### Selecting a crystal from crystals that contain bromine by its minimum direct gap

The task is to find, among 12 crystals that contain bromine, a crystal with a minimum direct gap of 3.48 eV to within 0.10 eV. Each candidate is calculated in turn with HSE06@PBE in GPAW 26.7.0. Before these calculations, the structures had been relaxed with PBEsol. The following table collects the mean atomic mass, which is known in advance for all candidates.

| candidate | structure | mean atomic mass (u) |
|---|---|---|
| Cs2Pb2Br3Cl3 | R-3m | 102.6 |
| NaMgHBr2 | Pmmm | 41.6 |
| K2SeBr6 | Fm-3m | 70.7 |
| RbAg3IBrCl2 | P4/mmm | 85.8 |
| Na3I2Br | P4/mmm | 67.1 |
| RbTlBr4 | P2_1/c | 101.6 |
| Li6Br3N | Fm-3m | 29.5 |
| Cs2Pb2Br3Cl3 | Pmmm | 102.6 |
| Cs2BrClO6 | Cm | 47.7 |
| RbInBr4 | P2_1/c | 86.7 |
| MgBr2 | P6_3/mmc | 61.4 |
| Cs3I2Br | P4/mmm | 122.1 |

Since earlier results for crystals that contain bromine show a higher mean atomic mass mostly accompanying a smaller minimum direct gap, the search among them relied on this tendency.

We begin with NaMgHBr2, which gives 5.06 eV.

The value exceeds the target, so the next candidate has a higher mean atomic mass. This is RbAg3IBrCl2, with 85.8 u, and it gives 3.22 eV.

Since the result lies below the target, we turn to a crystal with a lower mean atomic mass, namely K2SeBr6 (70.7 u), which yields 2.98 eV.

With K2SeBr6, the result moves away from the target despite the rule of thumb, so the mean atomic mass is not the only factor. The search goes on. To raise the result, we choose a crystal with a lower mean atomic mass, MgBr2 at 61.4 u, which gives 3.92 eV.

Following a linear estimate of about 65.8 u for the mean atomic mass, we choose Na3I2Br, the closest remaining candidate at 67.1 u, and obtain 3.43 eV.

This is the crystal that was sought, and the search ends here.